# IrO2 (rutile): finding the biaxial strain in the (001) plane that gives the wanted Drude plasma energy

The question here is which biaxial strain in the (001) plane brings the Drude plasma energy of IrO2 (rutile) to 3.88 eV, within 0.01 eV. I ran PBEsol in the unnamed plane-wave code to find it. The available runs cover -2.4, -1.2, 0, +1.2 and +2.4 % and nothing in between.

The first run, at +2.4 %, gives 3.82 eV. My first run used a setting at one end of the available range, and the value came out too low. That left only the settings on one side. I ran 0 % next, and it gave 3.94 eV. The linear estimate from the last two points is +1.2 %. I take +1.2 % as the nearest available setting. It gives 3.88 eV. That is close enough, so no further runs were needed.